Goal for SiC (wurtzite): find the share of C replaced by Ge at which its volume per atom reaches 10.11 Å³, within 0.50 Å³. We calculate this with r2SCAN in the unnamed code. The available settings are limited to 0, 16.7, 50, 83.3 and 100 %, and the answer must be sought among these.

Starting point 100 %, result 21.30 Å³.

Since the first run already used an extreme setting and its value was too high, the search can only move one way. 83.3 % is next and gives 18.97 Å³.

A straight line through the last two runs hits the target at about 20 %. The nearest available setting is 16.7 %, which gives 11.76 Å³.

From a straight line through the two latest results, the target should be near 1 %. At 0 %, the closest option, the result is 10.34 Å³.

That matches 10.11 Å³ within the tolerance. Search finished.